# Selection of a crystal with a prescribed Debye temperature from crystals of space group Cm that contain tellurium

Out of 11 crystals of space group Cm that contain tellurium, the search looks for one with a Debye temperature of 177.45 K ± 3.00 K. Each candidate is calculated in turn with PET-OMat-S in UPET.

Values of mean nearest-neighbour distance from earlier calculations are available for all candidates and are shown here.

\begin{tabular}{lr}
\hline
candidate & mean nearest-neighbour distance (Å) \\
\hline
Ge2BiSb3Te8 & 2.92 \\
TiWSnTe6 & 2.78 \\
Mg2Cd2TeSe3 & 2.65 \\
MgCd5Te5Se & 2.77 \\
Sn4Te2SeS5 & 2.68 \\
Mg3CdTe4 & 2.83 \\
Nb3Te5Se & 2.73 \\
Ge6Te5Se & 2.79 \\
MgZnCd2Te4 & 2.76 \\
Ge6SnPbTe8 & 2.87 \\
Mg3Cd3Te5Se & 2.77 \\
\hline
\end{tabular}

For crystals of space group Cm that contain tellurium, earlier results indicate that mean nearest-neighbour distance and Debye temperature mostly move in opposite directions. Candidates with a larger mean nearest-neighbour distance are therefore expected to have a lower Debye temperature.

Ge6Te5Se is taken first. Its Debye temperature comes out as 197.43 K. To bring the result down, a crystal with a larger mean nearest-neighbour distance is chosen, namely Mg3CdTe4 at 2.83 Å, and it yields 176.61 K. The search therefore ends with this crystal, having required two runs in total.